Density of Ge (diamond) as a function of biaxial strain in the (110) plane

For Ge (diamond), the density is to be brought to 5.401 g/cm³, within 0.010 g/cm³, by choice of biaxial strain in the (110) plane. Each run is a calculation with PBEsol in GPAW. The calculations are restricted to the settings -3, -2, -1 and 0 %.

The first run, at 0 %, gives 5.243 g/cm³. The last result is too low, and stretching a crystal usually lowers its density. Accordingly, -1 % is tried next. It yields 5.322 g/cm³.

The linear estimate from the last two runs is about -2.0 %. The next run is at the nearest setting, -2 %, and gives 5.400 g/cm³. The result lies within the tolerance, and the search stops here, after three runs.